The target was a formation energy of -0.494 eV/atom, within 0.100 eV/atom, among 10 crystals that contain silicon. Each candidate was calculated separately with MACE-MPA-0 in MACE.

Before the search, the mean nearest-neighbour distance of each candidate was known from earlier calculations. The values were these.

| candidate | mean nearest-neighbour distance (Å) |
|---|---|
| GaInSiO4 (C2/m) | 1.868 |
| SiGe3O8 (P2/m) | 1.855 |
| Zn4SiSnO8 (P2/m) | 1.939 |
| W5Si9Ge (Fmm2) | 2.608 |
| ScInSi2O7 (C2) | 1.729 |
| TiNiSiGe (Pm) | 2.419 |
| Hf2Co4SiGe (P4/mmm) | 2.525 |
| FeNiRuSi6 (Imm2) | 2.347 |
| ScGaSi2O7 (C2) | 1.713 |
| Ta4CoNi3Si4 (Pm) | 2.397 |

For crystals that contain silicon, earlier results showed that the formation energy was mostly higher where the mean nearest-neighbour distance was larger. The search made use of this.

First, ScGaSi2O7 was calculated, giving -2.891 eV/atom. The result fell short of the target, and Hf2Co4SiGe, whose mean nearest-neighbour distance was 2.525 Å, was chosen for its larger mean nearest-neighbour distance. It gave -0.375 eV/atom. The linear estimate from the last two results pointed to a mean nearest-neighbour distance of about 2.487 Å, and TiNiSiGe, whose mean nearest-neighbour distance was 2.419 Å, came closest of the remaining crystals. It gave -0.381 eV/atom. This was too high, so a crystal with a smaller mean nearest-neighbour distance came next: Ta4CoNi3Si4, with 2.397 Å. It gave -0.707 eV/atom. After four runs, the search was closed with no crystal found. The guiding rule and the earlier results placed the mean nearest-neighbour distance of the wanted crystal between 2.397 Å and 2.419 Å. No candidate left to try lay in this interval. The nearest value obtained was -0.381 eV/atom, for TiNiSiGe.